At which biaxial strain in the (0001) plane does the band gap of ScGaBi2O6 (R-3) reach 2.56 eV, within 0.01 eV? Calculations with PBEsol in Quantum ESPRESSO answer this. Sampling is restricted to -3, -2, -1 and 0 %, with nothing in between.

First run: 0 %, giving 2.63 eV. With the first run at a limit of the range and its value too high, the remaining choices all lie on one side. The run at −1 % yields 2.56 eV. The target of 2.56 eV is met within the tolerance, and the search is complete after two runs.